We want the volume per atom of GeSnO4 (P2_1/c) at 11.35 Å³, within 0.02 Å³. Calculations with PBE in VASP 6.6.1 tell us which biaxial strain in the (100) plane achieves this. The answer has to come from a fixed set of settings, because runs are possible only at -1.5, -0.75, 0, +0.75 and +1.5 %.

At 0 %, our first run yields 11.13 Å³. The value so far is too low. Since stretching a crystal usually gives it more volume, we move to +1.5 %, which gives 11.35 Å³. That value lies close enough to the target, 11.35 Å³, and we stop after two runs.